## Picking one of the crystals of space group Cmm2 that contain selenium by its lattice parameter b

Among 13 crystals of space group Cmm2 that contain selenium, we want one whose lattice parameter b is 8.2303 Å, within 0.0400 Å. The lattice parameter b comes from PBEsol calculations in VASP 6.6.1, one crystal at a time.

We already know the mean atomic mass of all candidates. The table gives it.

| candidate | mean atomic mass (u) |
|---|---|
| Mg3ZnSe2S2 | 45.04 |
| TaAg3Te2Se2 | 114.71 |
| ZnCd3Se2S2 | 78.08 |
| TaCu3Se2S2 | 74.21 |
| BeCd3Se2S2 | 71.04 |
| Mg3HgSe2S2 | 61.95 |
| NbCu3Se2S2 | 63.20 |
| Mg3CdSe2S2 | 50.92 |
| Li3TaTe2Se2 | 76.86 |
| TaAu3Te2Se2 | 148.13 |
| Hf2TiNbSe8 | 94.13 |
| SiGeSn2Se8 | 80.83 |
| TaCu3Te2Se2 | 98.09 |

Among crystals of space group Cmm2 that contain selenium, the lattice parameter b is mostly larger where the mean atomic mass is higher. This is known from earlier results. We choose candidates with it in mind. First we calculate SiGeSn2Se8. Its lattice parameter b is 8.8073 Å. The value is above the target. So the next crystal should have a lower mean atomic mass. Mg3ZnSe2S2 has 45.04 u, and it gives 8.1132 Å. The linear estimate for the mean atomic mass is about 51.08 u. No crystal left matches it exactly. Mg3CdSe2S2 comes closest with 50.92 u and gives 8.2553 Å. The search ends here, after three runs. This is the crystal we looked for.